Among 12 crystals of two elements, which has a Debye temperature of 642.99 K, within 20.00 K? We calculate the Debye temperature for one candidate after another with PET-MAD-S 1.6 in UPET. The table lists the known mean atomic mass of every candidate.

```
candidate    structure  mean atomic mass (u)
LiAu4             R-3m                158.96
GaSb              Cmcm                 95.74
FeS2              Pa-3                 39.99
Ta3Mo            Fm-3m                159.70
Pt7Sn            Fm-3m                185.53
TaB2            P6/mmm                 67.52
NiTe2             Pa-3                104.63
ReO3         ReO3 type                 58.55
AlRu3             Immm                 82.55
CuCl       zinc blende                 49.50
NbW6              Fmmm                170.85
ZnS           wurtzite                 48.72
```

The choice is guided by a trend seen in earlier results for crystals of two elements: a higher mean atomic mass mostly comes with a lower Debye temperature.

For Pt7Sn, the first candidate, the calculation gives 209.69 K. The result is below target, so a lower mean atomic mass is called for. TaB2 has 67.52 u and comes out at 633.81 K. This is the required crystal. The search took two runs.